The question here is the share of O replaced by F at which the lattice parameter a of Li3BiO4 (P2/c) comes to 5.224 Å, within 0.007 Å. It is answered by calculations with r2SCAN in the unnamed plane-wave code. Calculations can be done at 0, 4.17, 6.25 and 12.5 % and at no other setting.

The first value, obtained at 12.5 %, is 5.491 Å.
A value that is too high at the outermost setting leaves a single direction open. The search therefore continues with 4.17 % and obtains 5.210 Å.
The results at 4.17 % and 12.5 % enclose the target. The next run is therefore at 6.25 %, between them, and yields 5.227 Å.
This agrees with 5.224 Å to within the tolerance, and the search is complete.
To reach exactly 5.224 Å, the setting would need to be about 5.88 %, as interpolation between runs shows.